The aim is to find the number of layers at which GeSnTeSe (Pmc2_1) has a minimum direct gap of 0.756 eV, to within 0.010 eV. Calculations were carried out with LDA in PySCF. The geometries were taken from an earlier relaxation performed with rev-vdW-DF2. Results can be obtained at 1, 2, 3 and 4 layers, but not at intermediate or further settings.

At 4 layers, the initial calculation yields 0.706 eV. The value from the first run, taken at an end of the range, was too low. Since the search cannot go further in that direction, it proceeds to 3 layers, where the value is 0.761 eV. This agrees with the target of 0.756 eV within the tolerance, and the search ends after two runs.